The mean nearest-neighbour distance of CoCuTe4 (P2_1/c) as a function of biaxial strain in the (001) plane

At which biaxial strain in the (001) plane does the mean nearest-neighbour distance of CoCuTe4 (P2_1/c) reach 2.5573 Å, within 0.0020 Å? We answer this with LDA calculations in SIESTA. Only the settings -1.5, 0, +1.5 and +3 % are available for runs.

The search begins at +1.5 %, with a result of 2.5545 Å.

It is known that stretching a crystal usually moves its atoms apart. The value so far is too low, so the next run uses +3 %, with a result of 2.5624 Å.

The search ends without a setting inside the tolerance. The results for +1.5 % and +3 %, which are neighbours, enclose the target of 2.5573 Å. Of these, +1.5 % comes closest with 2.5545 Å. Drawing a straight line between them gives about +2.0 % for the target.